## Strain along [001] under uniaxial stress required for a target basal-plane Drude plasma energy of ZrH2 (I4/mmm)

Calculations with PBE in VASP determine the strain along [001] under uniaxial stress at which the basal-plane Drude plasma energy of ZrH2 (I4/mmm) comes to 3.659 eV, within 0.008 eV. Settings other than -3.6, -2.4, -1.2 and 0 % are not available.

Starting at 0 % gives 3.551 eV.

Since the first run, at an extreme setting, came out too low, only the settings on one side remain. Setting -2.4 % follows and gives 3.656 eV.

The target 3.659 eV is met within the tolerance, which ends the search after two runs.